## Setting the lattice parameter a of Si2SnO6 (C2) by pressure

At which pressure does the lattice parameter a of Si2SnO6 (C2) reach 8.949 Å, within 0.030 Å? r2SCAN calculations in VASP 6.6.1 are used to find out. Runs are available only at 0, 1.5, 3 and 6 GPa.

We begin at 6 GPa and obtain 8.652 Å. The last result is too low. Given that pressure usually shortens the lattice parameters, the search continues with 1.5 GPa. The result there is 9.077 Å. From the last two runs, a straight line places the target at roughly 2.9 GPa, so the nearest available setting, 3 GPa, is run next and gives 8.950 Å. The result matches the target of 8.949 Å within the tolerance, so the search stops after three runs.